**Setting the band gap of Sr2HfSnO6 (C2/m) by pressure**

Sought here is the pressure at which Sr2HfSnO6 (C2/m) attains a band gap of 5.87 eV, within 0.02 eV, as calculated with HSE06@PBE in GPAW 26.7.0. Geometries come from an earlier relaxation with PBE. Only the following settings are available for the runs: 0, 1.5, 3 and 4.5 GPa.

The first run, at 1.5 GPa, gives 5.66 eV. Since the value is too low and the direction is not yet known, a second run follows at 3 GPa, giving 5.77 eV. From a linear estimate through the last two runs, the target lies at about 4.4 GPa. The closest setting, 4.5 GPa, gives 5.87 eV. With this, the search is complete after three runs.